We ask at which thickness of a hydrogen-capped film with (110) faces the minimum direct gap of SiC (zinc blende) reaches 2.83 eV, within 0.04 eV, and answer with SCAN calculations in VASP. r2SCAN supplies the relaxed structures on which these calculations rest. We treat the settings as a discrete list: 4.6, 6.2, 7.7 and 9.2 Å. A run at any value outside this list is not possible.

At 7.7 Å, our first run yields 2.57 eV. That is too low, and one run does not show which way to go, so we try 4.6 Å. It gives 3.28 eV. The target lies between the results at 4.6 Å and 7.7 Å, so we run next at 6.2 Å, between the two. It gives 2.85 eV. The result matches 2.83 eV within the tolerance, which ends the search.